Using GFN1-xTB in tblite, we search for the biaxial strain in the (100) plane at which the volume per atom of Si4Ge (Cm) equals 22.58 Å³ to within 0.02 Å³. The only settings at which we can run the calculation are -0.5, 0, +0.5 and +1 %.

At 0 %, the first calculation gives a value of 22.44 Å³.
We know that stretching a crystal usually gives it more volume. With the current value too low, this points us toward +1 %, and the run there gives 22.73 Å³.
A linear estimate from the last two runs places the target near +0.48 %. The nearest setting we can use is +0.5 %, and there the calculation gives 22.58 Å³.
This meets the target of 22.58 Å³ within the tolerance, which brings the search to an end.

The following table brings together the runs from the preceding discussion, arranged in the order in which they were done.

| strain (%) | volume per atom (Å³) |
|---|---|
| 0 | 22.44 |
| 1 | 22.73 |
| 0.5 | 22.58 |